# Matching a set effective electron mass among crystals that contain phosphorus

The question is which of 12 crystals that contain phosphorus reaches an effective electron mass of 0.56 mₑ, within 0.02 mₑ. Candidates are calculated one after another using PBE in ABINIT. The crystal structures had been relaxed with PBEsol before these calculations. Minimum direct gap of each candidate, from earlier calculations:

```
candidate        minimum direct gap (eV)
Ca3PCl3 (Pm-3m)                      1.7
Al2InP3 (P3m1)                       1.9
Ca3PF3 (Pm-3m)                       2.2
B3P2N (Imm2)                         1.0
Ca3PH3 (Pm-3m)                       2.7
GaPO4 (I-4)                          5.1
AlGa2P3 (P3m1)                       2.0
AlAgAs2P2 (C2)                       1.2
AlGaInP3 (P3m1)                      1.1
Al2AsP (R3m)                         2.2
BPO4 (I-4)                           7.6
GaAlP2 (R3m)                         1.1
```

Earlier results for crystals that contain phosphorus show that those with a larger minimum direct gap mostly have a larger effective electron mass. This guides the choice.

The first candidate is Al2InP3. Its effective electron mass comes out as 0.35 mₑ.

That is below the target, so the next candidate should have a larger minimum direct gap: GaPO4, whose minimum direct gap is 5.1 eV. It gives 0.56 mₑ.

Close enough to 0.56 mₑ, so this crystal is the one looked for.